### A worked example: the pressure of Sr (Pm-3m) as a function of the volume per atom

In this example, the question is at which volume per atom the pressure of Sr (Pm-3m) reaches 0.2 GPa, within 0.1 GPa. To answer it, we run calculations with RPBE in the unnamed code. You cannot pick any value you like here. Runs are possible at 54.952, 57.45, 59.948, 62.446, 64.943, 67.441 and 69.939 Å³, and at no other settings.

The first calculation, at 64.943 Å³, gives −0.2 GPa. So far the value is too low. Since a smaller volume means a higher pressure, the next setting should lie on the side this points to, so we try 57.45 Å³. It gives 0.6 GPa. The target lies between the results at 57.45 Å³ and 64.943 Å³, so the next run is at 62.446 Å³, between the two. It gives 0.0 GPa. Using a straight line through the two latest results, the estimate is about 60.8 Å³. The closest setting we can use is 59.948 Å³, and it yields 0.3 GPa. This result is close enough to the target of 0.2 GPa, and the search stops here after four runs.